### Films with (10-10) faces screened by surface energy

Among 14 films with (10-10) faces, a crystal with a surface energy of 1.84 J/m², within 0.09 J/m², was sought. Candidates were calculated one after another with SevenNet-l3i5 in SevenNet 0.13.0.

Earlier calculations had already given the mean nearest-neighbour distance of every candidate. These values were as follows.

```
candidate	crystal structure	film	mean nearest-neighbour distance (Å)
CsIBr2(10-10)	R-3m	14.8 Å	2.985
Al2Co3Cu3(10-10)	R-3m	3.5 Å	2.334
NiRu(10-10)	R-3m	5.3 Å	2.481
Cr2C(10-10)	P-3m1	7.3 Å	1.946
Zr3Te2S(10-10)	R32	5.5 Å	2.695
CoNiAs2(10-10)	P-3m1	9.4 Å	2.354
FeSi(10-10)	NiAs type	4.8 Å	2.251
ScGa2InO6(10-10)	P-3m1	8.6 Å	1.972
HgTe(10-10)	P3_121	14.9 Å	2.748
Al6SeC3S2(10-10)	P31m	5.2 Å	1.990
CdS(10-10)	wurtzite	7.2 Å	2.485
In6SbAs3P2(10-10)	P31m	12.9 Å	2.623
CsTlI2(10-10)	P-3m1	18.0 Å	3.563
Al5GaN6(10-10)	P31m	9.4 Å	1.858
```

Earlier results for films with (10-10) faces had shown that those with a larger mean nearest-neighbour distance mostly had a lower surface energy. This guided the choice of candidates.

The search started with CdS(10-10), for which the result was 0.30 J/m². This was too low, so a crystal with a smaller mean nearest-neighbour distance came next: Cr2C(10-10), with 1.946 Å. It gave 3.00 J/m². From the last two results, a straight line gave a mean nearest-neighbour distance of roughly 2.178 Å for the target. FeSi(10-10), with 2.251 Å, was nearest among those left and gave 1.81 J/m². The result matched the target of 1.84 J/m² within the tolerance, so this crystal was the one sought.